Finding the biaxial strain in the (001) plane that gives ZrSiO4 (I4_1/amd) its wanted volume per atom

For ZrSiO4 (I4_1/amd), we search for the biaxial strain in the (001) plane that brings the volume per atom to 11.315 Å³, within 0.020 Å³. Each run uses PET-OMat-S in UPET. Only the settings -1.5, -0.75, 0, +0.75 and +1.5 % are available for a run, and the search stays within them.

The first run, at 0 %, gives 11.197 Å³. So far the value is too low. We know that stretching a crystal usually gives it more volume. This points to +1.5 % as the next setting, and it yields 11.430 Å³.

From a straight line through the last two points, the target lies at about +0.76 %. The nearest setting, +0.75 %, gives 11.312 Å³. That is close enough to the target of 11.315 Å³, and the search ends here.

We now gather the runs described so far into one table, keeping the order in which they are carried out.

\begin{tabular}{lr}
\hline
strain (\%) & volume per atom (Å³) \\
\hline
0 & 11.197 \\
1.5 & 11.430 \\
0.75 & 11.312 \\
\hline
\end{tabular}